# Selecting from crystals of space group Imma by minimum direct gap

Among 12 crystals of space group Imma, one with a minimum direct gap of 6.54 eV, within 0.20 eV, is sought. Candidates are calculated one at a time with HSE06@PBE in GPAW. Before these calculations, the structures were relaxed with PBEsol.

The candidates and their known mean atomic mass are these:

| candidate | mean atomic mass (u) |
|---|---|
| SrHfO3 | 62.82 |
| Si2GeN4 | 26.40 |
| Nb2ZnCdO7 | 43.24 |
| SnSeS | 76.58 |
| BaZrPb2O7 | 68.63 |
| Mg2SiO4 | 20.10 |
| Mg2ZrO4 | 29.12 |
| YAlSe3 | 70.56 |
| BaZrGe2O7 | 44.16 |
| Ta2ZnCdO7 | 59.24 |
| HfSnS4 | 70.91 |
| GaBiO3 | 65.34 |

Since earlier results for crystals of space group Imma mostly pair a higher mean atomic mass with a smaller minimum direct gap, the search is steered accordingly.

1. Starting with Nb2ZnCdO7, the result is 3.76 eV.
2. Since the result is too low, Mg2SiO4 is taken next, with its lower mean atomic mass of 20.10 u. It gives 6.62 eV.

This crystal is therefore the one sought, found after two runs.